A search among crystals of space group P-3m1 for a specified mean nearest-neighbour distance

This brief records a search among 14 crystals of space group P-3m1 for a mean nearest-neighbour distance of 2.267 Å (tolerance 0.040 Å). Each candidate is calculated in turn with UPET 0.3.1 at the PET-OMAD-S level.

For all candidates, the mean atomic mass is available in advance, as follows.

| candidate | mean atomic mass (u) |
|---|---|
| HgPb2Te3 | 166.3 |
| GeSnSb2 | 108.7 |
| KTlCl2 | 78.6 |
| Sc2C | 34.0 |
| Ta3SiB2 | 98.8 |
| Sr2CaS3 | 51.9 |
| Sc2VN3 | 30.5 |
| Sc2GaN3 | 33.6 |
| CrW2O9 | 47.0 |
| Sc3Au2Rh | 105.3 |
| SrMg2Bi2 | 110.8 |
| ZrHf2C2N | 81.0 |
| Si5Ge | 35.5 |
| ZrMo3C2N2 | 53.9 |

Among crystals of space group P-3m1, a higher mean atomic mass has in earlier results mostly gone together with a larger mean nearest-neighbour distance. The search makes use of this tendency.

Sc2VN3 is calculated first. Its mean nearest-neighbour distance is 2.139 Å. The value lies below the target. Moving to a higher mean atomic mass, the next choice is CrW2O9 (mean atomic mass: 47.0 u), with the result 1.843 Å. The result for CrW2O9 moved away from the target, contrary to the rule of thumb, so mean atomic mass is not all that matters. The search continues. Since the value falls short of the target, the next candidate has a higher mean atomic mass. This is ZrHf2C2N (81.0 u), which yields 2.274 Å. This candidate satisfies the target within the tolerance, which completes the search after three runs.